For Al2CoAg (Heusler), we want to find the pressure at which the lattice parameter a comes to 5.921 Å, within 0.006 Å. We answer this with calculations using r2SCAN in VASP 6.6.1. It helps to know from the start that runs are possible only at 0, 2.5, 5, 7.5 and 10 GPa and at no setting in between.

The first run, at 5 GPa, gives 5.949 Å. The value so far is too high. We know that pressure usually shortens the lattice parameters, so the next setting should lie on the side this points to. We try 10 GPa, which gives 5.895 Å.

The last two runs define a straight line, and that line reaches the target near 7.6 GPa. The closest setting on offer is 7.5 GPa. It gives 5.921 Å. That result lies within the tolerance, and we can stop here. The search took three runs.